**Tuning the band gap of C (diamond) by thickness of a hydrogen-capped film with (110) faces**

Search for the thickness of a hydrogen-capped film with (110) faces that brings the band gap of C (diamond) to 3.20 eV, within 0.03 eV, using r2SCAN calculations in VASP. Before these runs the structures were relaxed with a different method, PBEsol. Possible settings for the runs: 3.8, 5, 6.3 and 7.5 Å only.

At 7.5 Å the result is 2.56 eV. A value below the target at the end of the range leaves only one direction open. The run with 5 Å comes next and gives 2.76 eV.

Not there yet, though the trend is right. The run at 3.8 Å gives 3.20 eV. Inside the tolerance, so search finished. Total: three runs.